# Selecting from crystals that contain aluminium by minimum direct gap

The search covers 11 crystals that contain aluminium, and ends when a candidate with a minimum direct gap of 5.476 eV, within 0.200 eV, is found. Each LDA calculation is done in CP2K 2026.2. These calculations start from structures that had already been relaxed with PBE.

The candidates are listed below with their mean atomic mass, which is already known.

```
candidate         mean atomic mass (u)
MnAlO3 (P-1)                     25.98
YAl3N4 (Cmmm)                    28.23
YAl2BN4 (P3m1)                   26.21
AlGaS3 (C2/m)                    38.58
AlGaBP3 (P3m1)                   33.41
Al2Ga3P5 (I-4m2)                 41.80
Al2O3 (Pbcn)                     20.39
AlPO4 (P3_121)                   20.33
KAlMo2O8 (P-3m1)                 32.16
AlFeO3 (R-3)                     26.16
Al2AsP (P-4m2)                   39.96
```

Earlier results for crystals that contain aluminium show that those with a higher mean atomic mass mostly have a smaller minimum direct gap, which guides the choice of candidate. The first candidate is AlGaS3, with a minimum direct gap of 1.010 eV. The value is below the target. The next candidate has a lower mean atomic mass: AlPO4, at 20.33 u, which gives 5.356 eV. This crystal is therefore the one that was looked for, and no further candidates need checking.